Finding the strain along [100] under uniaxial stress that gives ScAlIn2O6 (Cm) a target uniaxial stress

We want the uniaxial stress of ScAlIn2O6 (Cm) to come to 1.19 GPa, give or take 0.10 GPa, and we look for the strain along [100] under uniaxial stress that does this. Each run is a MACE-MPA-0 calculation in MACE 0.3.16. The available settings are -1, -0.5, +0.5 and +1 %, and no others can be used for a run.

We begin with -1 %, which gives -1.16 GPa. So far the result is too low. We know that more stretching needs more tensile stress, and this tells us which side to move to. The next setting is -0.5 %, and it gives -0.58 GPa. From the last two runs, a straight line suggests +1.03 %. We take the nearest available setting, +1 %, and obtain 1.15 GPa. This is close enough to 1.19 GPa, so the search is complete after three runs.